Finding the thickness of a film with (100) faces that gives YB4 (P4/mbm) the wanted mean nearest-neighbour distance

This search looks for the thickness of a film with (100) faces that gives YB4 (P4/mbm) a mean nearest-neighbour distance of 1.79 Å, within 0.01 Å. All runs use LDA in VASP. The available settings are 3.5, 7, 10.5 and 14 Å, and no others can be run.

The first result, at 10.5 Å, is 1.85 Å. That is too high, and from one run we cannot tell which way to go, so the second run is at 7 Å. It gives 1.84 Å. Going further in the same direction, the run at 3.5 Å gives 1.80 Å. That lands within the tolerance, so we are done after three runs.